Finding the pressure at which Sr2Hg2TeC (P-6) reaches a target lattice parameter a

In this protocol the pressure is varied until the lattice parameter a of Sr2Hg2TeC (P-6), calculated with PBE in Quantum ESPRESSO, matches 7.9684 Å within 0.0050 Å. Within the present set of calculations, the setting can take only the values 0, 0.5, 1 and 1.5 GPa, and values in between are not accessible.

At 0 GPa, the starting point of the search, the result is 8.0060 Å. As the current result is too high and pressure usually shortens the lattice parameters, the search continues on the side this indicates, with 0.5 GPa. That run gives 7.9709 Å. With this value inside the tolerance, the search is complete after two runs.